## Finding the thickness of a film with (110) faces that gives CdTe (zinc blende) a target electron affinity

Which thickness of a film with (110) faces brings the electron affinity of CdTe (zinc blende) to 3.84 eV, within 0.01 eV? The answer is sought with PBE in GPAW 26.7.0. Calculations are available only at the following settings: 7, 9.4, 11.7 and 14 Å.

At 9.4 Å, the result is 3.95 eV. This is too high, and one run does not show which way to go. A second run at 14 Å gives 4.14 eV. The last step went the wrong way, so 7 Å, on the other side, comes next. It gives 3.84 eV. This lies within the tolerance of the target, so the search ends after three runs.